The task: find the strain along [001] under uniaxial stress that gives K4PbI6 (Pbam) a band gap of 3.763 eV, within 0.008 eV. We calculate with HSE06@PBE in GPAW. We take the structures as relaxed with PBEsol. We can run the calculation only at 0, +1, +2 and +3 %.

Run one uses +1 % and yields 3.816 eV. This is above the target. We do not yet know the direction, so a second run at 0 % follows. It yields 3.853 eV. The last two runs give a linear estimate of about +2.4 %. We choose +2 %, the closest setting, and find 3.762 eV. This is close enough. We end the search here.